# Matching a desired elastic constant C12 within crystals that contain mercury

The question is which of 11 crystals that contain mercury has an elastic constant C12 of 91.03 GPa, within 4.00 GPa. Candidates were calculated one after another with PET-OMAD-S using UPET.

The candidates are listed below together with their volume per atom, as determined in earlier calculations.

```
candidate   structure  volume per atom (Å³)
ZnHgSe2          P3m1                25.433
ZnHgSeS          P3m1                23.741
HgBiAs            R3m                27.294
BaHgO2           R-3m                23.476
HfGaHg          P-6m2                18.574
Sr2AlCdHg4       R-3m                24.379
HgPbAsBr          R3m                35.138
Ti3Hg           Pm-3n                16.752
Al5Hg           P-6m2                17.533
HgPd5            P3m1                15.405
ZnHgS2            R3m                22.097
```

For crystals that contain mercury, earlier results indicate that the elastic constant C12 is mostly lower where the volume per atom is larger. This was taken into account when the candidates were chosen. For ZnHgSe2, the first candidate, the calculation gave 43.52 GPa. As the value fell short of the target, Al5Hg, whose volume per atom is smaller at 17.533 Å³, was calculated next and gave 89.84 GPa. This crystal was therefore identified as the one sought, after two runs.